## Looking among crystals of space group Pmmm for one with a given mean nearest-neighbour distance

Here 11 crystals of space group Pmmm are screened for a mean nearest-neighbour distance of 2.81 Å, with a tolerance of 0.02 Å, by calculating one candidate after the other with SevenNet-l3i5 in SevenNet. The mean atomic mass, known beforehand for all candidates, is given in the table below.

| candidate | mean atomic mass (u) |
|---|---|
| ZrSi2PbO8 | 40.22 |
| Cd3CS | 76.26 |
| InCuAgPt | 120.33 |
| Na3InO2 | 35.96 |
| Cu3Pd3Si2 | 70.76 |
| KNaTaNbO6 | 43.19 |
| Al8CuPtRu6 | 67.56 |
| Y4AlInN6 | 48.46 |
| Hf4CN3 | 96.00 |
| Nb2CN | 52.96 |
| Al4CoNi2Cu | 43.47 |

Earlier results for crystals of space group Pmmm show that those with a higher mean atomic mass mostly have a larger mean nearest-neighbour distance, which helps guide the choice of the next candidate.

First up is Nb2CN, with a result of 2.21 Å.

The result is too low, so a crystal whose mean atomic mass is higher comes next. That is Hf4CN3 (96.00 u), which gives 2.27 Å.

The value falls short, so the next choice is InCuAgPt, whose mean atomic mass of 120.33 u is higher. Its result is 2.81 Å.

This is the one we were after, which ends the search after three runs.